We look for the strain along [110] under uniaxial stress that gives Cu2HgGeS4 (I-42m) a volume per atom of 20.08 Å³, to within 0.01 Å³. Each run is an r2SCAN calculation in GPAW. We may pick from 0, +0.75, +1.5 and +2.25 %. No other setting can be run.

At 0 %, the first run gives 20.06 Å³. Our value is too low. Because stretching a crystal usually gives it more volume, the search moves toward +0.75 %. That run gives 20.11 Å³. So no available setting works. The neighbours 0 % and +0.75 % bracket 20.08 Å³, but both results fall outside the tolerance. 0 % is closest, with 20.06 Å³. A straight line through the two results meets the target at roughly +0.30 %.